The question here is which share of Sc replaced by Al gives ScN (rock salt) a density of 4.085 g/cm³, to within 0.010 g/cm³. Calculations with PBEsol, run in GPAW, are used to answer it. Within this protocol, a run can be made at each of 0, 25, 50, 75 and 100 %, and at no setting outside this list.

Starting at 75 %, the result is 4.108 g/cm³. The result exceeds the target. With only one run the direction is unclear, so 100 % is tried as a second point and gives 4.083 g/cm³. The result lies close enough to the target of 4.085 g/cm³, and the search stops after two runs.